The aim was a mean nearest-neighbour distance of 2.1418 Å for ZrTiPb2O6 (Fm-3m), with a tolerance of 0.0020 Å, reached by varying the pressure. All runs were done in MACE at the MACE-MPA-0 level. Runs were available for 0, 2.5, 5 and 7.5 GPa, and only for these.

The search began at 0 GPa, which gave 2.1731 Å.
The result up to this point was too high, and pressure usually brings the atoms closer together. The search accordingly moved to 2.5 GPa, where the value was 2.1624 Å.
A linear estimate from the last two runs put the target at about 7.3 GPa. The run was made at 7.5 GPa, the closest setting available, and gave 2.1430 Å.
The result lay within the tolerance of the target, so no further runs were made.